**Finding a crystal with the wanted ionisation energy among films that contain aluminium**

The question is which of 11 films that contain aluminium has an ionisation energy of 6.03 eV, within 0.09 eV. I calculated candidates one at a time using r2SCAN in VASP. The crystal structures were relaxed with PBEsol before these calculations.

For each candidate, the band gap from earlier calculations is as follows.

| candidate | crystal structure | film | band gap (eV) |
|---|---|---|---|
| Al2GaAs3(100) | I-4m2 | 8.0 Å | 1.4 |
| Al2AsP(010) | Pmc2_1 | 13.6 Å | 1.7 |
| AlGaPN(11-20) | P3m1 | 5.2 Å | 1.5 |
| NaAlSi(100) | P4/nmm | 8.2 Å | 0.2 |
| Al2SbAs(110) | – | 8 Å, Sb at the surface | 0.7 |
| AlIn2Sb2As(010) | Imm2 | 13.3 Å | 0.9 |
| NbAlO4(100) | C2/m | 17.4 Å | 3.6 |
| Al3InO6(0001) | – | 9 Å, In at the surface | 2.5 |
| ScAlN2(110) | P4/mmm | 10.7 Å | 1.7 |
| AlN(110) | zinc blende | 18.6 Å | 3.3 |
| Al3Ga2AsP4(010) | Cm | 7.8 Å | 1.5 |

In earlier results for films that contain aluminium, the ionisation energy is mostly higher when the band gap is larger. This trend guides the choice. The search starts at NaAlSi(100), whose ionisation energy is 3.39 eV. Too low. I moved to Al3InO6(0001), whose band gap is larger at 2.5 eV, and got 4.66 eV. That is too low, so next is a crystal with a larger band gap: NbAlO4(100), with 3.6 eV. It gives 8.01 eV. By a straight line through the two latest results, the target lies near a band gap of 2.9 eV. So next is AlN(110), at 3.3 eV: 5.89 eV. After four runs, the search ends without a match. Going by the results so far and the rule I used to pick candidates, the crystal I am after should have a band gap between 3.3 eV and 3.6 eV, but none of the untried candidates falls in that range. The closest I got was AlN(110), at 5.89 eV.